The share of Hf replaced by Al is sought at which the lattice parameter c of HfB2 (P6/mmm) reaches 3.4540 Å, within 0.0100 Å. This is answered by calculations with PET-OMAD-S in UPET. Available settings: 0, 25, 50, 75 and 100 %. No other settings can be run.

The search is started at 75 %. The result is 3.3162 Å. This result is too low. To find the direction, a second run is needed. At 25 %, it gives 3.4321 Å. The target is approached but not reached. A run further on, at 0 %, gives 3.4563 Å. This is within the tolerance, and the search ends.